Finding the biaxial strain in the (001) plane that gives Al6Cu2Ru (I4/mmm) the wanted volume per atom

To find the biaxial strain in the (001) plane that gives Al6Cu2Ru (I4/mmm) a volume per atom of 16.56 Å³ (within 0.04 Å³), I ran VASP 6.6.1 with PBEsol at several settings. The calculations can only be done at -1.5, 0, +1.5 and +3 %, so those are the values to pick from.

I began with a run at 0 %. It came out at 16.06 Å³. The value so far is too low. We know that stretching a crystal usually gives it more volume. So I tried +3 % next. It gives 16.59 Å³. This lies within the tolerance of the target. The search took two runs.